We determine the biaxial strain in the (010) plane at which the density of VAs (Pnma) reaches 6.74 g/cm³ within 0.02 g/cm³, using MACE-MPA-0 calculations in MACE 0.3.16. We considered exclusively the values 0, +1, +2 and +3 %.

The first run, at 0 %, gives 6.88 g/cm³. The value so far is too high. Since stretching a crystal usually lowers its density, the next run uses +1 % and gives 6.79 g/cm³.

The linear estimate from the last two runs is about +1.6 %. At +2 %, nearest to it, the result is 6.71 g/cm³. No setting meets the tolerance. The target of 6.74 g/cm³ lies between the results for the neighbouring settings +1 % and +2 %, yet neither is close enough. The closest is +2 %, with 6.71 g/cm³. A straight line between the two results reaches the target at about +1.6 %.